# Debye temperature screening of crystals that contain oxygen

We search 9 crystals that contain oxygen for a Debye temperature of 522.3 K within 10.0 K, running SOGGA in VASP on one candidate after another.

The table below lists the volume per atom of each candidate from earlier calculations.

```
candidate,structure,volume per atom (Å³)
Zr2SiGeO8,I-4m2,11.286
LaLuO3,P-6m2,19.532
TeSeO6,R-3,10.542
Hf2SiGeO8,I-4m2,11.054
LaScO3,P-6m2,18.189
YAl3O6,R3,9.558
ZrHfSiGeO8,I-4m2,11.168
W2S5O,I4/mmm,22.499
Y3AlO6,R3,12.388
```

The choice draws on earlier results for crystals that contain oxygen: where the volume per atom is larger, the Debye temperature is mostly lower. We start with Hf2SiGeO8, which gives 552.8 K. To bring the value down, we pick a crystal with a larger volume per atom, Y3AlO6 at 12.388 Å³. It gives 528.0 K. This crystal satisfies the target of 522.3 K within the tolerance, and the search closes after two runs.